It is asked at which share of Ge replaced by Hf the density of Si3Ge3N8 (Imm2) reaches 7.188 g/cm³, within 0.100 g/cm³. The question is answered by calculations with PET-MAD-S 1.6 in UPET. The settings open to calculation are restricted to 0, 33.3, 66.7 and 100 %.

The search is begun at 33.3 %, where 6.381 g/cm³ is obtained. Because the value is too low and the direction of the required change is not yet known, a second calculation is performed at 66.7 %. The result is 7.168 g/cm³. The deviation from the target of 7.188 g/cm³ is within the tolerance, so the search stops here, after two runs in all.